We sought to identify which of 13 crystals of two elements has a density of 6.206 g/cm³, to within 0.400 g/cm³, by calculating the density of one candidate at a time with SOGGA in VASP.

The mean atomic mass, which is already known for every candidate, is listed below.

```json
[
  {"candidate": "WO3 (P6/mmm)", "mean atomic mass (u)": 58.0},
  {"candidate": "V3Ni (Pm-3n)", "mean atomic mass (u)": 52.9},
  {"candidate": "ZrGa2 (Cmcm)", "mean atomic mass (u)": 76.9},
  {"candidate": "TaIr5 (C2/m)", "mean atomic mass (u)": 190.3},
  {"candidate": "HfSi (Cmcm)", "mean atomic mass (u)": 103.3},
  {"candidate": "IrGe (Pnma)", "mean atomic mass (u)": 132.4},
  {"candidate": "NiSe (NiAs type)", "mean atomic mass (u)": 68.8},
  {"candidate": "TeO3 (R-3c)", "mean atomic mass (u)": 43.9},
  {"candidate": "HgS (wurtzite)", "mean atomic mass (u)": 116.3},
  {"candidate": "GaAs (wurtzite)", "mean atomic mass (u)": 72.3},
  {"candidate": "BeO (P4_2/mnm)", "mean atomic mass (u)": 12.5},
  {"candidate": "TiPd (Pmma)", "mean atomic mass (u)": 77.1},
  {"candidate": "CoSn (NiAs type)", "mean atomic mass (u)": 88.8}
]
```

Among crystals of two elements, earlier results show that a higher mean atomic mass generally goes with a higher density. This trend guided the choice of candidates.

The search started with TaIr5, yielding 21.936 g/cm³. Since the value was too high, TeO3 was calculated next, its mean atomic mass of 43.9 u being lower. The result was 6.285 g/cm³. As the value lies within the tolerance, this is the crystal sought, found after two runs.